The task is to find the strain along [010] under uniaxial stress that brings the transverse strain of ReW3 (Immm) to -0.20 %. A deviation of up to 0.05 % is accepted. We use r2SCAN in GPAW 26.7.0. We can compute results at -1.6, -0.8, +0.8 and +1.6 %, and at no other setting.

The search begins at -0.8 %, with a result of 0.23 %.
The value so far is too high. It is known that a crystal that is stretched in one direction usually shrinks across it. The next run therefore used +1.6 % and gave -0.44 %.
By a linear estimate from the last two runs, the target lies near +0.74 %. The closest setting is +0.8 %. Its result is -0.22 %.
The result lies within the tolerance. No further runs are needed.

The runs are collected below in the order in which they were done.

```
strain (%)	transverse strain (%)
-0.8	0.23
1.6	-0.44
0.8	-0.22
```